Which of 9 crystals that contain indium has a longitudinal speed of sound of 6.078 km/s, within 0.100 km/s? The longitudinal speed of sound is calculated with MACE-MPA-0 in MACE, one candidate at a time.

The following table shows the mean nearest-neighbour distance of each candidate. These values come from earlier calculations.

\begin{tabular}{lrr}
\hline
candidate & structure & mean nearest-neighbour distance (Å) \\
\hline
InFe2Co4Si & R-3m & 2.375 \\
Na2AlInSi4O12 & C2 & 1.747 \\
LuSc2InN4 & P2/m & 2.274 \\
In3AgAu & C2 & 2.881 \\
ScInO3 & R-3c & 2.080 \\
AlIn2BO6 & R32 & 1.673 \\
InSb & zinc blende & 2.863 \\
Sr2YInSe5 & Cmc2\_1 & 2.802 \\
GaIn3As4 & P3m1 & 2.611 \\
\hline
\end{tabular}

The choice of candidates draws on a trend seen in crystals that contain indium. There, a larger mean nearest-neighbour distance mostly goes with a lower longitudinal speed of sound.

First up is In3AgAu, with a result of 2.463 km/s. The result falls short. We turn to a crystal with a smaller mean nearest-neighbour distance: ScInO3, at 2.080 Å. Its result is 6.085 km/s. The result falls within the tolerance. This is the crystal the search set out to find.